# Biaxial strain in the (010) plane as a control on the mean nearest-neighbour distance of HfTi3N2 (Amm2)

Using PET-OMAD-S in UPET 0.3.1, we searched for the biaxial strain in the (010) plane giving a mean nearest-neighbour distance of 2.088 Å for HfTi3N2 (Amm2), to within 0.001 Å. Only the settings -0.5, 0, +0.5 and +1 % were accessible to the calculations.

The first run, at 0 %, gave 2.090 Å.

The value was too high. Since stretching a crystal usually moves its atoms apart, the next run used −0.5 %, which gave 2.085 Å.

No setting met the tolerance. The target of 2.088 Å lay between the results for −0.5 % and 0 %, which are neighbouring settings, but neither was close enough. The closest was 0 %, at 2.090 Å, and a straight line between the two results reached the target at about −0.20 %.